# Searching crystals that contain silicon for a given effective hole mass

Which of 14 crystals that contain silicon has an effective hole mass of 1.28 mₑ? A deviation of up to 0.08 mₑ is accepted. The effective hole mass is computed with LDA in VASP 6.6.1, for one crystal after another. Before these calculations, the structures had been relaxed with PBEsol.

For each candidate, the band gap is already known from earlier calculations. The table shows these values.

```
candidate   structure  band gap (eV)
SiSnC2         P6_3mc           1.59
SiGe3O8          C2/m           2.27
Si3N4            P31c           4.53
Si3Ge2SnN8       C2/m           1.23
Si2Ge3SnN8         Pm           2.24
SiGe2            P3m1           0.34
ZnSiCS            R3m           0.83
Mg2SiGeO6          R3           4.65
TiSi2Ge3N8         Pm           2.06
Ti2Pt2SiGe        R3m           0.87
HfZnSi2O7          C2           3.98
SiGe2CN4O2         P1           3.60
Si9Ge              Cm           0.46
Si3Ge3N8           Pm           3.26
```

For crystals that contain silicon, earlier results show a trend. Where the band gap is larger, the effective hole mass is mostly larger. The choice of candidates follows this trend.

ZnSiCS is calculated first. It gives 0.48 mₑ. The value falls short of the target. A crystal with a larger band gap is chosen next: SiGe3O8, at 2.27 eV. It gives 1.28 mₑ. This crystal meets the tolerance. The search among candidates is complete.